The task is to find the biaxial strain in the (110) plane at which the in-plane stress of Mn2InAu (P4/mmm) reaches 2.64 GPa, within 0.40 GPa, using MACE-MPA-0 calculations in MACE. Runs are possible at -2, -1, +1 and +2 % only, so the answer has to be one of these settings.

At +1 %, the first run yields 1.58 GPa.

So far the result is too low, and because more stretching needs more tensile stress, the search moves to +2 %. There the calculation gives 2.89 GPa.

With this value inside the tolerance, the search stops after two runs.

For exactly 2.64 GPa, interpolation between the runs gives about +1.81 %.